The question is at which share of Al replaced by In the maximum atomic spin moment of MnAl2Co (P4/mmm) reaches 3.305 μB, within 0.060 μB. Calculations with PBE in Quantum ESPRESSO answer it. Values can be obtained at 0, 25, 50, 75 and 100 %, but not in between.

At 75 %, the first run gives 3.160 μB. This lies below the target. To find the direction, a second run is made at 50 %. The result is 2.628 μB. Moving this way made the value worse. So 100 %, on the other side, is tried next. It gives 3.312 μB. With this, the target is reached. Three runs were needed in total.